# Matching the mean nearest-neighbour distance of AlGa3O6 (Cm) to a goal through the pressure

We want to find the pressure at which AlGa3O6 (Cm) has a mean nearest-neighbour distance of 1.842 Å, give or take 0.001 Å. To find it, we run PBE calculations in VASP. The available settings are limited to 0, 2, 4 and 8 GPa.

The first calculation is done at 2 GPa. It comes out at 1.847 Å. Our current value is too high, and pressure usually brings the atoms closer together. The search therefore moves to 8 GPa, which gives 1.831 Å. From a straight line through the previous two runs, the estimate is about 3.9 GPa. The next run is at 4 GPa, as near to it as we can get, giving 1.842 Å. This is close enough to the target, and no further runs are needed.

The following table gathers every run described so far, listed in the order they were made.

```json
[
  {"pressure (GPa)": 2, "mean nearest-neighbour distance (Å)": 1.847},
  {"pressure (GPa)": 8, "mean nearest-neighbour distance (Å)": 1.831},
  {"pressure (GPa)": 4, "mean nearest-neighbour distance (Å)": 1.842}
]
```